The task: among 9 crystals of space group Pm, find one with a band gap of 2.577 eV, within 0.100 eV. Each candidate is calculated in turn with PBE+D3(BJ) in GPAW 26.7.0. Each crystal structure was first relaxed with PBE, then used in these calculations. For every candidate, the mean atomic mass is known in advance:

| candidate | mean atomic mass (u) |
|---|---|
| Al2InBP4 | 38 |
| AlGaIn2Sb2As2 | 90 |
| Al4Ga4P3N5 | 34 |
| Zn8SeS7 | 52 |
| Sr2AlIn3S8 | 57 |
| Al4GaInB2P8 | 35 |
| Si3GeSn4 | 79 |
| GaInAsN | 68 |
| GaAlN2 | 31 |

Earlier results for crystals of space group Pm show a trend. Those with a higher mean atomic mass mostly have a smaller band gap. This guides the choice. The first candidate is Al4Ga4P3N5. Its band gap comes out at 0.000 eV. Below target, so the search turns to a lower mean atomic mass. GaAlN2 has 31 u and gives 2.576 eV. The result matches 2.577 eV within the tolerance. The search among the crystals stops here.